A crystal is sought among 10 crystals that contain selenium whose bulk modulus lies within 1.0 GPa of 29.1 GPa. The candidates are calculated in turn with MACE-MPA-0, run in MACE. Values of mean nearest-neighbour distance, known from earlier calculations, are as follows for each candidate.

| candidate | mean nearest-neighbour distance (Å) |
|---|---|
| CrAgSeS (R3m) | 2.470 |
| CeCu2BiSe2O2 (P4mm) | 2.434 |
| Mg3Cd2Se2S3 (R3m) | 2.534 |
| LiTi2Se4 (spinel) | 2.509 |
| Mg5HgTe2Se3S (Cm) | 2.621 |
| Zn4Cd2TeSe2S3 (Cm) | 2.461 |
| BeCdSeS (P3m1) | 2.305 |
| Sn2Pb2Te2SeS (Pm) | 3.009 |
| Cu2SeO5 (C2/m) | 1.775 |
| Li8SeS3 (Pm-3m) | 2.507 |

For crystals that contain selenium, earlier results suggest that a larger mean nearest-neighbour distance usually comes with a lower bulk modulus, so the choice follows that trend. The search begins with Zn4Cd2TeSe2S3, and the result is 49.7 GPa. A candidate with a larger mean nearest-neighbour distance should bring the value down. The next one is Sn2Pb2Te2SeS, whose mean nearest-neighbour distance is 3.009 Å, and it gives 28.5 GPa. This crystal is the one sought, and the search ends.